The task is to find the biaxial strain in the (001) plane that brings the band gap of CaBrCl (P2/m) to 4.505 eV, within 0.010 eV. Each run is a calculation with PBE+D3(BJ) in SIESTA 5.4.2. Runs are possible at -2.4, -1.2, 0, +1.2 and +2.4 %, and at no other setting.

We begin at 0 %. The result is 4.652 eV. The value is above the target. The direction to move is not yet known, so we try +1.2 %. The result is 4.704 eV.

On a linear estimate, the target lies at about -3.4 %. The nearest setting we can use is -2.4 %. There the value is 4.510 eV. This meets the target. At -2.4 %, the value is 4.510 eV, close enough to 4.505 eV. The search took three runs.